# A hunt through crystals that contain arsenic for a given band gap

The task: find, among 10 crystals that contain arsenic, a crystal whose band gap comes within 0.030 eV of 0.681 eV. GPAW computes one candidate after the other with PBEsol. The atomic positions and cell shapes are relaxed beforehand with r2SCAN.

The search can draw on the mean atomic mass, known for all candidates and listed below.

| candidate | mean atomic mass (u) |
|---|---|
| Al4In2As3P3 (Cm) | 54.6 |
| Al4As2PN (Pmm2) | 37.8 |
| Cd3BiSbAs2 (P-6m2) | 116.8 |
| Ta2Nb2AsP3 (Cm) | 89.4 |
| Al2In4As3P3 (Cm) | 69.2 |
| TaAs (I4_1md) | 127.9 |
| In2CdSnAs3P (Cm) | 89.6 |
| V2AsC (P6_3/mmc) | 47.2 |
| Ga6Sb2AsP3 (C2) | 69.1 |
| Sc3In2As3N8 (Pm) | 43.8 |

For crystals that contain arsenic, earlier results link the two properties in opposite directions: where the mean atomic mass is higher, the band gap is mostly smaller. That pattern steers the search. We begin with Ta2Nb2AsP3, which gives 0.000 eV. The result falls short. The next candidate, Al4As2PN, has a lower mean atomic mass of 37.8 u and yields 0.699 eV. The result for Al4As2PN, 0.699 eV, meets the target, and the search ends after two runs.